The question here is at which biaxial strain in the (001) plane the strain normal to the plane of ZrHfGe2O8 (I-4) reaches 1.42 %, within 0.10 %. I answered it with SevenNet-0 calculations in SevenNet 0.13.0. The calculations can only be done at -1.5, -0.75, +0.75 and +1.5 %.

At −0.75 %, the first run gives 0.69 %. So far the result is too low. Since a crystal that is stretched in a plane usually gets thinner across it, the next setting should be −1.5 %. The run with −1.5 % gives 1.40 %. This value is close enough to 1.42 %. No further runs are needed.